The volume per atom of Zr2Ni (I4/mcm) is to be brought to 16.995 Å³, within 0.040 Å³, by adjusting the pressure. Each run is an EAM calculation in LAMMPS 22 Jul 2025. Results can be obtained at 0, 1.5, 3 and 6 GPa and at no other setting.

At 0 GPa, the starting point, the result is 17.783 Å³. Given that pressure lowers the volume per atom, a value that is too high points towards 3 GPa. The run at that setting gives 17.375 Å³.

Linear estimation from the last two runs suggests 5.8 GPa. Taking the nearest available setting, 6 GPa, one obtains 17.011 Å³. That result lies within the tolerance, and the search is complete.